# Adjusting the strain along [100] under uniaxial stress to set the minimum direct gap of ScGa2InN4 (Pm)

For ScGa2InN4 (Pm), the question is which strain along [100] under uniaxial stress brings the minimum direct gap to 1.19 eV, within 0.01 eV. Runs with PBEsol in GPAW 26.7.0 settle it. A word on the structures: they were relaxed with PBE before the calculations reported here. For this question the available settings are 0, +1.5, +3 and +4.5 %, and the answer must be drawn from among them.

At 0 %, the starting point, the result is 1.44 eV. The first run used a setting at one end of the available range, and its value came out too high. Only the settings on one side of it therefore remain, and the next is +3 %, which gives 1.28 eV.

The last two runs, joined by a straight line, point to roughly +4.7 %. At +4.5 %, the nearest available setting, the result is 1.19 eV. With this result inside the tolerance, the search is complete. It took three runs.